**Finding the biaxial strain in the (10-10) plane that gives Al2GaSb3 (P3m1) the wanted mean nearest-neighbour distance**

I want to know at what biaxial strain in the (10-10) plane the mean nearest-neighbour distance of Al2GaSb3 (P3m1) comes to 2.665 Å, within 0.001 Å, and I determine this from PBEsol calculations run in VASP. Only the following settings can be run: 0, +0.8, +1.6 and +2.4 %.

The first run, at +1.6 %, gives 2.669 Å. Status: the value is too high. From physics, stretching a crystal usually moves its atoms apart. I therefore ran 0 % next, which returned 2.659 Å. A linear estimate from the last two points puts the target near +0.96 %. I ran the closest setting, +0.8 %, and got 2.665 Å. The result is within tolerance of the target, so no further runs are needed. Total: three runs.